**Selection from crystals that contain boron by minimum direct gap**

Among 11 crystals that contain boron, one with a minimum direct gap of 1.4 eV, within 0.1 eV, was to be found. Candidates were calculated one at a time with rSCAN in GPAW 26.7.0. The crystal structures had been relaxed with PBEsol before these calculations were made.

Known values of the mean atomic mass for all candidates are listed below.

| candidate | mean atomic mass (u) |
|---|---|
| BP (wurtzite) | 20.9 |
| Na3BS3 (C2/c) | 25.1 |
| YGa4BN6 (P3m1) | 38.6 |
| AlBSbAs (R3m) | 58.6 |
| BP (zinc blende) | 20.9 |
| AlB3AsP3 (P3m1) | 28.4 |
| AlB2AsP2 (I-4m2) | 30.9 |
| AlBPN (P3m1) | 20.7 |
| YAl4BN6 (P3m1) | 24.3 |
| AlBN2 (P3m1) | 16.5 |
| AlGa2BN4 (P-42m) | 29.2 |

For crystals that contain boron, a higher mean atomic mass has been found in earlier results to go mostly with a smaller minimum direct gap. The choice was guided by this.

The first candidate taken was AlGa2BN4, and its minimum direct gap came out as 3.5 eV.

The result exceeded the target, and YGa4BN6, whose mean atomic mass was 38.6 u, was chosen for its higher mean atomic mass. It gave 2.2 eV.

Too high a result was obtained, and the next candidate, AlBSbAs, was picked for its higher mean atomic mass of 58.6 u. Its result is 1.4 eV.

A value of 1.4 eV was obtained for AlBSbAs, which meets the target of 1.4 eV. Three runs were needed in all.